Among 15 crystals that contain tellurium, the aim is to find a crystal with a transverse speed of sound of 1.653 km/s, within 0.030 km/s. The calculations use PBE+D3 in SIESTA 5.4.2 and treat one candidate at a time. Values of the volume per atom for all candidates come from earlier calculations and are shown here.

```
candidate     structure  volume per atom (Å³)
LiGaTe2           I-42d                  30.0
Li2Ag2TeSe         P4mm                  20.0
MgTe          rock salt                  26.3
K2Ag2TeSe          P4mm                  28.3
Na2Ag2TeSe         P4mm                  23.4
CdTe           wurtzite                  35.0
ZnHg2Te3           Imm2                  33.2
ZnCu2GeTe4        I-42m                  27.4
Cd4TeSe3          P-43m                  29.7
HgCdTe2           P-4m2                  34.3
LiInTe2           I-42d                  32.9
Cd2HgTe3           P3m1                  35.6
ZnTe        zinc blende                  29.3
Zn2TeSe            P3m1                  26.4
CdTe        zinc blende                  35.3
```

Since earlier results for crystals that contain tellurium show that those with a larger volume per atom mostly have a lower transverse speed of sound, the volume per atom of each candidate offered a guide to where its transverse speed of sound would lie. For the first candidate, CdTe (wurtzite), the calculated transverse speed of sound is 1.279 km/s. With the value too low, a candidate with a smaller volume per atom follows. LiGaTe2, whose volume per atom is 30.0 Å³, gives 1.845 km/s. A straight line through the last two results puts the target at a volume per atom of about 31.7 Å³. Of the candidates left, LiInTe2 comes nearest (32.9 Å³), and it gives 1.669 km/s. This matches the target of 1.653 km/s, so the search stops with this crystal.